We want the minimum direct gap of NbI2O (C2) at 0.79 eV, within 0.01 eV. Calculations with PBE+D3(BJ) in the unnamed code tell us which strain along [001] under uniaxial stress achieves this. Runs are available at -3, -2, -1 and 0 % and at no other setting, so the answer must be one of these.

Our first setting is 0 %. It gives 0.76 eV. Our first choice is the setting at one end of the range, and the result is too low. Only one side is left to search. We continue with -2 %, which gives 0.82 eV.

A straight line through the last two runs reaches the target at about -1.0 %. The nearest available setting is -1 %, which gives 0.79 eV. With this value inside the tolerance, the search is complete after three runs.